## The maximum atomic spin moment of crystals of space group I4mm: a targeted search

The question addressed here is which of 12 crystals of space group I4mm reaches a maximum atomic spin moment of 1.82 μB, allowing a deviation of 0.09 μB. Candidates were calculated singly with PBE in SIESTA 5.4.2. Values of the density of states near the Fermi level from earlier calculations are available for all candidates and are shown in the table.

<table>
<tr><th>candidate</th><th>DOS within 0.2 eV of the Fermi level (states/eV per atom)</th></tr>
<tr><td>MnFeNi</td><td>1.35</td></tr>
<tr><td>Co3Ni2Cu2</td><td>1.00</td></tr>
<tr><td>SrMgVO4</td><td>0.33</td></tr>
<tr><td>ZrTi3VN5</td><td>0.51</td></tr>
<tr><td>CoNiCu</td><td>0.91</td></tr>
<tr><td>SrVZnO4</td><td>0.50</td></tr>
<tr><td>CoCuPt</td><td>0.93</td></tr>
<tr><td>SrCaIrO4</td><td>0.47</td></tr>
<tr><td>SrCo2SeC</td><td>0.79</td></tr>
<tr><td>Fe2Co3Ni2</td><td>0.95</td></tr>
<tr><td>FeCoNi</td><td>1.08</td></tr>
<tr><td>K2OsBrCl5</td><td>0.62</td></tr>
</table>

Earlier results for crystals of space group I4mm show that those with a higher density of states near the Fermi level mostly have a larger maximum atomic spin moment. This tendency guides the choice of the next candidate.

The first candidate is K2OsBrCl5, whose maximum atomic spin moment comes out as 1.41 μB. The value lies below the target. SrCo2SeC, whose density of states near the Fermi level is higher at 0.79 states/eV per atom, is therefore calculated next and gives 0.00 μB. Contrary to the rule of thumb, the result for SrCo2SeC moved away from the target, so the density of states near the Fermi level is evidently not the only factor. The search continues. The next candidate is MnFeNi, selected for its higher density of states near the Fermi level of 1.35 states/eV per atom, since the previous value was too low. Its result is 2.38 μB. As the result exceeds the target, the search moves to a lower density of states near the Fermi level. The next candidate, FeCoNi (1.08 states/eV per atom), yields 2.64 μB. The result for FeCoNi does not follow the expected trend and moves away from the target. The density of states near the Fermi level is therefore only a partial guide, and further candidates are considered. To lower the result, a candidate with a lower density of states near the Fermi level is needed. CoNiCu, at 0.91 states/eV per atom, gives 1.67 μB. Linear estimate from the last two points: target at a density of states near the Fermi level of about 0.94 states/eV per atom. Closest remaining candidate: CoCuPt, at 0.93 states/eV per atom. Result: 1.83 μB. With 1.83 μB, CoCuPt reaches the target of 1.82 μB after six runs.